Here the question is which of 8 crystals of space group Cmm2 gives a maximum zone-centre phonon frequency without LO shift of 890 cm⁻¹. A deviation of 20 cm⁻¹ is allowed. The maximum zone-centre phonon frequency without LO shift is calculated candidate by candidate, using MACE-MPA-0+D3(BJ) in MACE 0.3.16.

The table below shows the bulk modulus for each candidate. These values come from earlier calculations.

<table>
<tr><th>candidate</th><th>bulk modulus (GPa)</th></tr>
<tr><td>NbCu3Te2S2</td><td>42.47</td></tr>
<tr><td>HfGe2SnO8</td><td>194.76</td></tr>
<tr><td>SiGe2SnO8</td><td>225.49</td></tr>
<tr><td>MgCd3Se2S2</td><td>50.39</td></tr>
<tr><td>ZrHfGe2O8</td><td>192.61</td></tr>
<tr><td>Si2GeSnO8</td><td>243.90</td></tr>
<tr><td>BeCd3Se2S2</td><td>58.81</td></tr>
<tr><td>ZrHfSn2O8</td><td>189.15</td></tr>
</table>

For crystals of space group Cmm2, earlier results link two properties. When the bulk modulus is higher, the maximum zone-centre phonon frequency without LO shift is mostly higher. The search follows this trend.

The search begins with NbCu3Te2S2. The maximum zone-centre phonon frequency without LO shift is 398 cm⁻¹.

The result is below the target. A crystal with a higher bulk modulus is needed. SiGe2SnO8 has a bulk modulus of 225.49 GPa, and it gives 846 cm⁻¹.

The last two results define a straight line. That line meets the target at a bulk modulus near 243.47 GPa. So Si2GeSnO8 is next, at 243.90 GPa. It yields 891 cm⁻¹.

The search ends here. This crystal is the one sought.